**Finding the biaxial strain in the (001) plane that gives Lu2Si2O7 (C2/m) the wanted volume per atom**

The goal is to find the biaxial strain in the (001) plane at which the volume per atom for Lu2Si2O7 (C2/m) comes to 12.80 Å³, within 0.02 Å³. I ran optB88-vdW calculations in CP2K 2026.2 at several settings. For reference, the setup only allows runs at 0, +1, +2 and +3 %.

I started at 0 % and got 12.69 Å³. The value so far is too low. Since stretching a crystal usually gives it more volume, the next setting to try is +1 %, which gave 12.80 Å³. That's within the tolerance, so the search is done.